## Searching among crystals of space group I4/m for a given Debye temperature

Which of 9 crystals of space group I4/m has a Debye temperature of 886.7 K, within 20.0 K? The Debye temperature is calculated with MACE-MPA-0 in MACE, one candidate at a time.

The table lists the known mean atomic mass of every candidate.

| candidate | mean atomic mass (u) |
|---|---|
| Ca4ZnO5 | 30.57 |
| Ba2NbSnO6 | 58.23 |
| YSc4N5 | 33.88 |
| ZnCd4O5 | 59.50 |
| Ti5CN4 | 30.74 |
| Na4RhO4 | 28.76 |
| Sc4AlN5 | 27.68 |
| Na4PtO4 | 39.00 |
| Sr5TeSe4 | 88.16 |

Among crystals of space group I4/m, a higher mean atomic mass mostly goes with lower values of Debye temperature, according to earlier results. The search uses this.

The search starts with Ba2NbSnO6: 439.6 K.

That is too low, so a crystal with a lower mean atomic mass comes next: Sc4AlN5, with 27.68 u. It gives 886.8 K.

This crystal is the one looked for, found after two runs.